Which of 10 crystals of space group R-3m has a mean nearest-neighbour distance of 3.0778 Å, within 0.0200 Å? We answer this one candidate at a time. Each calculation uses PBEsol in VASP 6.6.1.

The mean atomic mass is known for all candidates. The table gives it.

| candidate | mean atomic mass (u) |
|---|---|
| Zn3CdAu4 | 137.1 |
| TaHgS2 | 111.4 |
| Co2NiRh | 69.9 |
| Pt3Te4 | 156.5 |
| MgZrSb2 | 89.8 |
| CoNi3Pd4 | 82.6 |
| Pb5Te2Se3 | 152.8 |
| Ba3Mn2O8 | 50.0 |
| CoCuSi4 | 39.1 |
| CoRu | 80.0 |

For crystals of space group R-3m, mean atomic masses and mean nearest-neighbour distances mostly rise together in earlier results. So a higher mean atomic mass points to a larger mean nearest-neighbour distance. The choice follows this rule.

The first candidate is MgZrSb2. Its mean nearest-neighbour distance comes out as 2.9216 Å. This is too low. So a crystal with a higher mean atomic mass comes next. That is TaHgS2, with a mean atomic mass of 111.4 u. It gives 2.6674 Å. This result of TaHgS2 runs against the guide. So the mean atomic mass is not the only thing that counts. We go on with the search. Since the value falls short of the target, the next candidate was chosen with a higher mean atomic mass. This is Pb5Te2Se3, at 152.8 u, and the result was 3.0903 Å. This crystal fits. The search is complete after three runs.